Calculations with PBEsol in VASP 6.6.1 were used to determine the biaxial strain in the (001) plane at which RuSi (P2_13) attains a mean nearest-neighbour distance of 2.3776 Å, within 0.0005 Å. Within this study, runs can be made at -2.25, -1.5, -0.75 and 0 % and at no other setting.

Starting from 0 %, we obtain 2.3800 Å. At this stage the result was too high. It is known that stretching a crystal usually moves its atoms apart, so −0.75 % was chosen next, giving 2.3775 Å. Since this result is within the tolerance, no further runs were needed. In total, the search took two runs.